**A search among crystals of three elements for a given minimum direct gap**

This search looks among 9 crystals of three elements for one with a minimum direct gap of 2.4 eV, within 0.3 eV. Candidates are calculated one by one with mBJ in VASP 6.6.1. The structures used here were relaxed with PBE before these calculations were made. The table below gives the mean atomic mass of each candidate, which is already known.

| candidate | mean atomic mass (u) |
|---|---|
| In2TeS (Ima2) | 97.32 |
| Si3GeO8 (P-4) | 23.74 |
| Ga3InO6 (Cm) | 42.00 |
| PtSnSe (P2_13) | 130.92 |
| CsAlH4 (Pnma) | 27.32 |
| Zn3Sn2O5 (Imm2) | 51.36 |
| ZrTiO4 (Cmmm) | 33.85 |
| Al3InO6 (Cm) | 29.18 |
| Zn2As2O7 (C2/m) | 35.69 |

For crystals of three elements, earlier results link the mean atomic mass and the minimum direct gap. A higher mean atomic mass mostly means a smaller minimum direct gap. The choice of candidates follows this rule.

The first candidate is In2TeS. Its minimum direct gap comes out at 0.4 eV. The value falls short of the target. Zn3Sn2O5, whose mean atomic mass is lower at 51.36 u, is calculated next. It gives 1.5 eV. This is too low, so the next candidate has a lower mean atomic mass: Ga3InO6, with 42.00 u. It gives 3.4 eV. The search is complete, and it found nothing. Following the search rule, the wanted crystal should have a mean atomic mass from 42.00 u to 51.36 u. Not one of the untried candidates lies in this span. Over three runs, the closest value was 1.5 eV, for Zn3Sn2O5.